# Search over strain along [010] under uniaxial stress for a wanted band gap of Al2Ga4As3P3 (P1)

It was to be found at which strain along [010] under uniaxial stress the band gap of Al2Ga4As3P3 (P1) comes to 1.49 eV, within 0.02 eV. For this, calculations were run with r2SCAN in VASP 6.6.1. No runs can be made at settings other than -3, -2, -1 and 0 %.

A first run was made at 0 % and gave 1.73 eV.

Since the first run already used an extreme setting and its value came out too high, the search could only continue in one direction. The next run was made at -2 %, which gave 1.49 eV.

This agrees with the target of 1.49 eV within the tolerance. In total, two runs were made.